# Target lattice parameter a of Cr2MoO9 (P4/mmm) and the corresponding pressure

A lattice parameter a of 3.6577 Å, within 0.0030 Å, was sought for Cr2MoO9 (P4/mmm) by varying the pressure. All runs were performed with PBEsol in VASP 6.6.1. No settings other than 0, 2.5, 5 and 10 GPa can be used in the calculations.

At 5 GPa, the first calculation yielded 3.6430 Å. Because pressure usually shortens the lattice parameters, a value that is too low indicates on which side the next setting should lie. Accordingly, 0 GPa was tried, with a result of 3.6705 Å. A straight line through the last two runs reaches the target at about 2.3 GPa. The nearest available setting, 2.5 GPa, gave 3.6564 Å. The target of 3.6577 Å was thus met within the tolerance, and no further runs were made.